This part of the report searches 11 crystals that contain indium for one with a maximum zone-centre phonon frequency without LO shift of 224.72 cm⁻¹, within 20.00 cm⁻¹, and the maximum zone-centre phonon frequency without LO shift of each candidate is calculated in turn with r2SCAN in VASP 6.6.1. The bulk modulus of each candidate is already known from earlier calculations and is listed in the table below.

| candidate | bulk modulus (GPa) |
|---|---|
| InAs (NiAs type) | 70 |
| AlInO3 (R3c) | 190 |
| AlIn2AsP2 (I-4m2) | 72 |
| GaInCu2O4 (P-3m1) | 153 |
| AlIn2As3 (P3m1) | 63 |
| In2SbAs (Pmn2_1) | 49 |
| AlIn4P5 (I-4m2) | 72 |
| Sc2InN3 (P-3m1) | 204 |
| In4AsP3 (P-43m) | 65 |
| InCuTe2 (I-42d) | 50 |
| V2In (I4/mmm) | 145 |

Among crystals that contain indium, previous results suggest that when the bulk modulus is higher, the maximum zone-centre phonon frequency without LO shift is mostly higher too, so this relation was used to select candidates.

The first calculation was done for AlInO3, and the result is 700.51 cm⁻¹.

Since the result is too high, I chose a crystal with a lower bulk modulus next, namely AlIn2As3 (63 GPa), and it gives 357.73 cm⁻¹.

The result is too high, which points to a lower bulk modulus. The next candidate is therefore In2SbAs, with a bulk modulus of 49 GPa, and it gives 211.54 cm⁻¹.

This meets the target of 224.72 cm⁻¹ within the tolerance, so the search ends with this crystal after three runs.